### A search among crystals that contain sulfur for a specified refractive index at 589 nm

Among 11 crystals that contain sulfur, a crystal with a refractive index at 589 nm of 4.34, within 0.10, is sought. The candidates are calculated individually with rev-vdW-DF2 in VASP 6.6.1.

For each candidate, the band gap has already been calculated. These values are as follows.

| candidate | structure | band gap (eV) |
|---|---|---|
| Hg4Se3S | Cm | 0.71 |
| Zr2PtS6 | P-31m | 1.13 |
| TiS2 | P6_3/mmc | 0.00 |
| Sb2S3 | Pnma | 1.21 |
| SnS | Cmcm | 0.33 |
| SnS2 | P6_3mc | 1.00 |
| AgAuS2 | C2/m | 0.00 |
| TiSn3Se7S | Pm | 0.00 |
| Hg4Se3S | P-1 | 0.76 |
| Lu2S3 | Pnma | 0.59 |
| ZrS2 | P6_3/mmc | 0.00 |

In earlier results for crystals that contain sulfur, the band gap and the refractive index at 589 nm mostly rise together, so that a larger band gap tends to accompany a higher refractive index at 589 nm. This informs the choice of candidate.

The first candidate is AgAuS2, with a refractive index at 589 nm of 2.64. The last value being too low, Hg4Se3S (P-1) follows, with a larger band gap of 0.76 eV. It returns 4.27. After two runs, Hg4Se3S (P-1) is found to meet the target of 4.34, with 4.27.